**Adjusting biaxial strain in the (0001) plane to reach a chosen effective hole mass in LiTi2BiO6 (R3)**

Task: find the biaxial strain in the (0001) plane at which the effective hole mass of LiTi2BiO6 (R3) reached 2.17 mₑ, within 0.01 mₑ. Calculations were run with PBE in SIESTA. Structures used here came from an earlier relaxation with PBEsol. Settings available for the runs: -1.5, 0, +1.5 and +3 %. Nothing in between could be run.

The first run, at 0 %, gave 1.97 mₑ. Since the value was too low and one run gave no direction, the next run was placed at +3 %. Result: 2.17 mₑ. The search ended here, since the result was inside the tolerance. Total: two runs.